Which of 11 crystals that contain selenium has a mean nearest-neighbour distance of 2.4685 Å, within 0.0200 Å? To answer this, the mean nearest-neighbour distance of one candidate after another is calculated with rev-vdW-DF2 in Quantum ESPRESSO. The following table lists the candidates together with their known mean atomic mass.

```
candidate,structure,mean atomic mass (u)
TiReSe4,P-6m2,91.66
SnSe,Pnma,98.84
NiAsSe3,C2/m,74.11
GaSe,R3m,74.35
Sn2Te5SeC,P3m1,107.38
Ge2Sb2Se5,P-3m1,87.07
TaMoTeSe3,P3m1,106.90
Sn2Pb2Se3S,Pm,115.10
WMo2Te4Se2,P3m1,116.01
AlSe,R3m,52.98
Zr2Se3S,P-3m1,75.24
```

Among crystals that contain selenium, a higher mean atomic mass has mostly gone together with a larger mean nearest-neighbour distance in earlier results, and the search uses this as a guide.

The first candidate is NiAsSe3, and its mean nearest-neighbour distance comes out as 2.4397 Å. As the result falls short of the target, we turn to a crystal with a higher mean atomic mass, namely Zr2Se3S (75.24 u), which yields 2.6518 Å. The result lies above the target, so the next choice is GaSe, with a lower mean atomic mass of 74.35 u. This gives 2.4654 Å. This crystal is therefore the one that was looked for, and the search ends here.